In this section, the biaxial strain in the (100) plane was sought at which the mean nearest-neighbour distance of HfSnO4 (Pmma) reached 1.955 Å to within 0.003 Å. The runs were made with PET-MAD-S 1.6 in UPET. Calculations could be performed at -4.5, -3, -1.5 and 0 %, and at these settings alone.

Starting at 0 %, the calculation gave 1.971 Å.

The value obtained so far was too high. Since stretching a crystal usually moves its atoms apart, the next run used -1.5 %, which gave 1.956 Å. Since the value was within the tolerance, the search concluded, having required two runs in all.